The aim is to find the biaxial strain in the (100) plane that brings the in-plane stress of FeCoNiPd (Pmmm) to −10.220 GPa, within 0.800 GPa. We answer this with PBEsol in GPAW. The available settings are limited to -3, -1.5, +1.5 and +3 %.

The search begins at +1.5 %, which gives 3.357 GPa. So far the result is too high. From physics, more stretching needs more tensile stress. This points to −1.5 %, and the run gives −4.408 GPa. A linear estimate from the last two runs places the target near −3.7 %. We run the closest available setting, −3 %, and obtain −9.740 GPa. This lies within the tolerance of the target, and the search ends here.